Question: what share of Lu replaced by Sc gives LuMg (CsCl type) a volume per atom of 24.797 Å³, within 0.100 Å³? The runs below use PBEsol as implemented in GPAW. Runs are available at 0, 33.3, 66.7 and 100 % and at no other settings.

I start at 33.3 % and obtain 24.055 Å³.

Too low so far. I probe 0 % to see which way the value moves, and obtain 24.798 Å³.

It matches the target of 24.797 Å³ within the tolerance. Search complete.